# Exercise: screening point defects in crystals that contain silicon by substitution energy

The task is to find, among 10 point defects in crystals that contain silicon, one whose substitution energy is 6.189 eV to within 0.200 eV. Each candidate is calculated in turn with PBE in Quantum ESPRESSO 7.5.

From earlier calculations we already know the change in volume per atom of every candidate. These values are collected in the following table.

| candidate | crystal structure | defect | change in volume (%) |
|---|---|---|---|
| SiPbO3 | cubic perovskite | N-doped, cell of 40 atoms | 0.005 |
| Mo3Si | Pm-3n | As-doped, cell of 32 atoms | 0.399 |
| Ru4Si3Ge | R3 | Co-doped, cell of 32 atoms | -0.847 |
| NiSi2 | fluorite | Pd-doped, cell of 24 atoms | 2.943 |
| Si6GeC | R3 | As-doped, cell of 32 atoms | 0.146 |
| Si2N2O | Cmc2_1 | C-doped, cell of 30 atoms | 1.437 |
| TiSi2 | Fddd | Hf-doped, cell of 36 atoms | 1.309 |
| MgSiN2 | R-3m | In-doped, cell of 28 atoms | 4.920 |
| SiO2 | I-42d | Ga-doped, +1% biaxial strain in the (001) plane, cell of 24 atoms | 3.235 |
| Si5GeN8 | Pm | In-doped, cell of 28 atoms | 4.825 |

Among point defects in crystals that contain silicon, a larger change in volume per atom mostly goes with a higher substitution energy, according to earlier results. This helps us choose the next candidate.

Starting with Hf-doped TiSi2, we find a substitution energy of 0.379 eV.

This is too low, so we turn to a crystal with a larger change in volume per atom: In-doped Si5GeN8, with 4.825 %. It gives 5.837 eV.

We are below the target, so we move to In-doped MgSiN2, with a larger change in volume per atom of 4.920 %. Its result is 6.068 eV.

This crystal meets the requirement, and we stop here after three runs.